## BN (P-6m2): the strain along [11-20] under uniaxial stress that gives a chosen density

For BN (P-6m2), the strain along [11-20] under uniaxial stress is sought at which the density equals 2.341 g/cm³ to within 0.006 g/cm³. The runs use LDA in CP2K. Calculations can be done at -3, -1.5, 0, +1.5 and +3 % and at no other setting.

The first value, obtained at 0 %, is 2.364 g/cm³. It is known that stretching a crystal usually lowers its density. With the current value too high, the search continues at +1.5 %, which yields 2.337 g/cm³. This is within the tolerance, and the search ends.